Value of the biaxial strain in the (001) plane for a chosen minimum direct gap in Sr2LaNbO6 (Pmm2)

The minimum direct gap of Sr2LaNbO6 (Pmm2) should reach 2.62 eV, within 0.02 eV. The biaxial strain in the (001) plane needed for this is found from PBE calculations in SIESTA. Structural relaxation preceded these calculations and used PBEsol. Calculations are available only at the following settings: -3, -1.5, 0, +1.5 and +3 %.

The run at 0 % comes first and gives 2.80 eV.

A second run is needed to find the direction, since the value is too high. At +1.5 % it gives 2.63 eV. The result meets the target of 2.62 eV within the tolerance, so no further run is needed. The search took two runs.